**Search among crystals of space group I-4m2 for a target mean nearest-neighbour distance**

Calculations with SevenNet-0 in SevenNet are made for one candidate at a time to find which of 14 crystals of space group I-4m2 has a mean nearest-neighbour distance of 1.8351 Å to within 0.0400 Å.

Candidates and their known mean atomic masses:

<table>
<tr><th>candidate</th><th>mean atomic mass (u)</th></tr>
<tr><td>ZrHfC2O8</td><td>35.14</td></tr>
<tr><td>ZrPtRuSi2</td><td>88.71</td></tr>
<tr><td>CsRbSnBr4Cl2</td><td>80.84</td></tr>
<tr><td>Ti2SiGeO8</td><td>27.04</td></tr>
<tr><td>GaIn2As2P</td><td>80.03</td></tr>
<tr><td>La2Ti3PdO10</td><td>42.99</td></tr>
<tr><td>ScAl2N3</td><td>23.49</td></tr>
<tr><td>SiGeO4</td><td>27.45</td></tr>
<tr><td>In2BAs2P</td><td>70.21</td></tr>
<tr><td>Sc3Ge2N3O4</td><td>32.18</td></tr>
<tr><td>Zn4CdS5</td><td>53.42</td></tr>
<tr><td>NaAgPdH4</td><td>34.47</td></tr>
<tr><td>LaTaSi2O8</td><td>42.00</td></tr>
<tr><td>PbSb2Te4</td><td>137.30</td></tr>
</table>

For crystals of space group I-4m2, earlier results link a higher mean atomic mass to a mostly larger mean nearest-neighbour distance. The next candidate is chosen on that basis. The search begins with La2Ti3PdO10, for which the result is 2.0055 Å. Since the result is above target, Sc3Ge2N3O4 is chosen for its lower mean atomic mass of 32.18 u. It gives 1.9757 Å. The value exceeds the target. Next is Ti2SiGeO8, which has a lower mean atomic mass (27.04 u). Result: 1.7465 Å. This is too low, so a crystal with a higher mean atomic mass is next: SiGeO4, with 27.45 u. It gives 1.8111 Å. That matches the target of 1.8351 Å, so this crystal is the one sought. The search is complete after four runs.